Screening crystals of 5 elements for a target effective electron mass

This search goes through 14 crystals of 5 elements, calculating the effective electron mass of each in turn with PBEsol in CP2K, until one reaches 0.47 mₑ within 0.03 mₑ.

The band gap of each candidate is known from earlier calculations, as listed below.

| candidate | band gap (eV) |
|---|---|
| ZnCd3Te2SeS (Pm) | 0.4 |
| SrLi2TaNbO7 (I4mm) | 1.5 |
| Al2GaInSbAs3 (Amm2) | 0.3 |
| BaSr2CaZr4O12 (Imm2) | 3.4 |
| BaSr2CaSb2O (I4mm) | 0.8 |
| KNaTaNbO6 (F-43m) | 1.8 |
| BaTiSnPbO6 (Pm) | 2.0 |
| ZnCu2SiSe2S2 (C2) | 0.6 |
| Cs2K3AgTeO2 (P-4m2) | 1.1 |
| MgAl3GaCdO8 (R3m) | 2.9 |
| Zn2Cd2Te2SeS (Amm2) | 0.4 |
| La3YTa2Nb2O16 (C2) | 3.6 |
| HfSi2Ge2SnN8 (P1) | 1.6 |
| Zr2PdPtSiGe (Pmm2) | 0.9 |

Among crystals of 5 elements, earlier results show that a larger band gap mostly goes with a larger effective electron mass, and the choice follows this. With ZnCu2SiSe2S2 as the starting point, the result is 0.12 mₑ. Below target, so the search moves to a larger band gap: Cs2K3AgTeO2 at 1.1 eV gives 0.46 mₑ. This crystal is the one sought, matching 0.47 mₑ. The search ends after two runs.